Goal: find one of 11 crystals of space group Pm that contain nitrogen with a band gap of 1.851 eV, within 0.100 eV. Candidates are calculated one by one with r2SCAN in the unnamed code.

The mean atomic mass is already known for each candidate:

| candidate | mean atomic mass (u) |
|---|---|
| TiNb2CN2 | 45.62 |
| ZnSnN2 | 53.03 |
| AlGaIn2N4 | 47.80 |
| YMgGaSnN4 | 44.71 |
| AlGaBN3 | 24.92 |
| Si2Ge3SnN8 | 36.06 |
| TiTaNbCN2 | 60.29 |
| Si3Ge2SnN8 | 32.88 |
| SiGe4SnN8 | 39.24 |
| Ta5Nb3C2N2 | 102.96 |
| AlIn5Sb4AsN | 98.09 |

Among crystals of space group Pm that contain nitrogen, a higher mean atomic mass mostly goes with a smaller band gap. Earlier results show this, and the search uses it.

Candidate 1 is YMgGaSnN4, with a result of 1.205 eV.

Below the target, so we move to a lower mean atomic mass. Si3Ge2SnN8 has 32.88 u and gives 3.033 eV.

A straight line through the last two results points to a mean atomic mass of about 40.53 u. So SiGe4SnN8, with 39.24 u, is next. This gives 2.415 eV.

The search ends without a match. Based on the results so far and the search rule, the wanted crystal should have a mean atomic mass between 39.24 u and 44.71 u. No untried candidate has a mean atomic mass in that range. The closest result was for SiGe4SnN8, with 2.415 eV.